At what strain along [110] under uniaxial stress does the band gap of BaSr2Sn3O9 (P4/mmm) reach 1.000 eV, within 0.009 eV? Calculations with PBEsol in VASP are used to answer this. Calculations are available at the following settings only: 0, +0.8, +1.6 and +2.4 %.

At +0.8 %, the starting point, the result is 1.054 eV. Since the result is too high and its trend with the setting is not yet known, a further run follows at +2.4 %, with 0.930 eV.

From the last two runs, a linear estimate puts the target at about +1.50 %. At +1.6 %, the nearest setting to this, the result is 0.996 eV. That result lies within the tolerance, and the search is complete.